For ZrNb2MoN4 (Cm), we are looking for the biaxial strain in the (100) plane that gives a volume per atom of 11.184 Å³ within 0.020 Å³. Each run is an r2SCAN calculation in VASP. For now, the set of settings we can run is limited to 0, +1, +2 and +3 %.

The first run, at 0 %, gives 11.037 Å³. Our current value is too low, and stretching a crystal usually gives it more volume. That tells us which side to search, so the next setting was +2 %, giving 11.359 Å³.

A straight line through the last two runs reaches the target at about +0.9 %. The nearest setting we can use is +1 %, which gives 11.196 Å³. With that inside the tolerance, we can stop. The search used three runs altogether.

Below is the complete list of runs, kept in the order they were made.

<table>
<tr><th>strain (%)</th><th>volume per atom (Å³)</th></tr>
<tr><td>0</td><td>11.037</td></tr>
<tr><td>2</td><td>11.359</td></tr>
<tr><td>1</td><td>11.196</td></tr>
</table>